## A search among crystals of space group P-6m2 for a given density

This page tracks a search through 13 crystals of space group P-6m2 for a density of 6.18 g/cm³ within 0.10 g/cm³, with each candidate calculated separately in VASP at the r2SCAN+D3(BJ) level.

We already have the mean atomic mass for all candidates, and it is listed here.

```
candidate	mean atomic mass (u)
InB2N3	29.7
W3MoS8	75.3
Ga2CuSiO6	32.7
Ga2TeSe	86.5
Nb3ReS8	60.1
TiNbS4	44.8
NbWS4	67.5
NbTeS	84.2
Ga2CdSiO6	37.6
ZrMo3S8	53.0
TaMo3S8	60.4
Ti2WS6	52.4
WMoSe2S2	83.6
```

Since earlier results for crystals of space group P-6m2 show that those with a higher mean atomic mass mostly have a higher density, we let the mean atomic mass guide which candidate comes next.

Starting with Ti2WS6, the density is 4.55 g/cm³.

Because the result is too low, we choose NbTeS next, whose mean atomic mass of 84.2 u is higher. Its value is 6.15 g/cm³.

This crystal meets the tolerance, and the search closes after two runs.